## Locating the share of Sb replaced by Te at which MgTiNi2Sb2 (I-42d) reaches the wanted lattice parameter a

Task for MgTiNi2Sb2 (I-42d): tune the share of Sb replaced by Te until the lattice parameter a hits 5.938 Å, within 0.001 Å. All runs use HSE06 in the unnamed plane-wave code. The setup allows runs at 0, 6.25, 12.5 and 25 % and at no other settings.

At 0 % the calculation returns 5.931 Å. The first run sits at an end of the available settings and comes out too low. That leaves settings on one side only. Next is 12.5 %, which gives 5.940 Å.

We narrow in between 0 % and 12.5 % with a run at 6.25 %, which yields 5.938 Å. This is within the tolerance, so the search stops here.